## The uniaxial stress of SiGe (P-6m2) as a function of strain along [11-20] under uniaxial stress

The target is a uniaxial stress of -1.473 GPa for SiGe (P-6m2), within 0.200 GPa. We calculate with GFN1-xTB in tblite 0.8.0 to locate the strain along [11-20] under uniaxial stress that gives it. Runs are available at -1.6, -0.8, +0.8 and +1.6 % and at no other setting.

We start at -0.8 % and obtain -0.942 GPa. With the value too high, the study turns to the side that the physics favours, because more stretching needs more tensile stress. It runs -1.6 % and obtains -1.903 GPa. Settings -1.6 % and -0.8 % are neighbours, and their results enclose the target of -1.473 GPa. Neither result lies within the tolerance, so the search stops without a match. The nearest result belongs to -1.6 % (-1.903 GPa), and a straight line between the two reaches -1.473 GPa at roughly -1.24 %.